The task is to find which of 11 crystals of space group Cm has an effective electron mass of 0.444 mₑ, within 0.040 mₑ. The effective electron mass is calculated for one candidate at a time, with LDA in VASP.

Earlier calculations give the band gap of each candidate. The table lists them.

```
candidate	band gap (eV)
AlGa2In2As5	0.33
LaYO3	3.21
Cs2Cd2Sb2SeS5	1.08
ZnPb2SeS2	0.54
La2YScO6	3.43
Al2GaInSe6	1.24
Ga2Cd3GeO8	0.53
Ti2SnPb3O9	2.19
Y2Sc4InN7	0.40
ZrHfIn4Si2O14	2.82
Mg7Te5SeS	2.02
```

The candidates are crystals of space group Cm. For such crystals of space group Cm, earlier results link a larger band gap with a larger effective electron mass in most cases. The choice relies on this link. The search starts with Ga2Cd3GeO8. The result is 0.187 mₑ. This lies below the target. The search moves to a larger band gap. The candidate is Cs2Cd2Sb2SeS5 (1.08 eV), and it gives 0.292 mₑ. A straight line through the last two results puts the target at a band gap of about 1.88 eV. Of the remaining candidates, Mg7Te5SeS comes nearest, at 2.02 eV. It gives 0.186 mₑ. The value for Mg7Te5SeS lies further off than before. Other things besides the band gap matter. The search proceeds. Since the result lies below the target, ZrHfIn4Si2O14 comes next, with a larger band gap of 2.82 eV. Its value is 0.424 mₑ. That is the crystal looked for. No further candidates are needed.